The question here is at which biaxial strain in the (110) plane the mean nearest-neighbour distance of Zr3Au (Pm-3n) reaches 2.818 Å, within 0.002 Å. Calculations with PET-OMat-S in UPET are used to answer it. Calculations are available only at the following settings: -2, -1, 0, +1 and +2 %.

The first run, at +2 %, gives 2.850 Å. With the result too high, we can rely on a simple physical fact: stretching a crystal usually moves its atoms apart. The setting that this suggests next is 0 %, and it gives 2.848 Å. That moved in the right direction without reaching the target. A run further on, at -1 %, gives 2.832 Å. A linear estimate from the last two points puts the target near -1.9 %, so we run at -2 %, the closest setting, and obtain 2.817 Å. The result lies within the tolerance of the target value, so no further runs are needed.